Finding the biaxial strain in the (0001) plane at which Mg2ZnO3 (P-6m2) reaches a target density

To find the biaxial strain in the (0001) plane at which the density of Mg2ZnO3 (P-6m2) is 3.92 g/cm³, within 0.01 g/cm³, I ran a series of calculations with PBE in VASP. The settings open to us are -1, -0.5, 0, +0.5 and +1 %, and no other values can be run.

At 0 %, the first calculation came out at 3.90 g/cm³. Since the value was too low and stretching a crystal usually lowers its density, the sensible next step was -0.5 %. It gave 3.92 g/cm³. Since this lies within the tolerance, the search was complete after two runs.